## Finding the share of P replaced by N that gives InP (zinc blende) a target maximum zone-centre vibration frequency

At which share of P replaced by N does the maximum zone-centre vibration frequency of InP (zinc blende) reach 501 cm⁻¹, within 10 cm⁻¹? We answer this with PBE calculations in VASP. Keep in mind that runs are possible only at 0, 25, 50, 75 and 100 %.

The starting run at 100 % comes out at 539 cm⁻¹.

With the first run at one end of the range giving too high a value, the search can only continue toward the other end. The next step is 50 %, which yields 431 cm⁻¹.

From the last two runs, a straight line suggests 82 %. We take the nearest available setting, 75 %, and obtain 467 cm⁻¹.

The settings 75 % and 100 % are neighbours, and 501 cm⁻¹ lies between their results. Since neither is close enough, we report 75 % as the nearest, with 467 cm⁻¹. A straight line between the two results would give 501 cm⁻¹ at about 87 %.